The question addressed here is the pressure needed for the minimum direct gap of NaBH4O4 (P2_1/c) to reach 5.61 eV within 0.01 eV. It is answered by r2SCAN+rVV10 calculations run in VASP. The structures were taken from an earlier relaxation with PBE+D3(BJ). Calculations are available only at 0, 0.5, 1 and 2 GPa.

Beginning at 0.5 GPa, the calculation returns 5.67 eV.
Since the result is too high and its dependence on the setting is not yet known, a second run follows at 0 GPa. It yields 5.61 eV.
The result is close enough to 5.61 eV to lie within the tolerance, so the search stops here.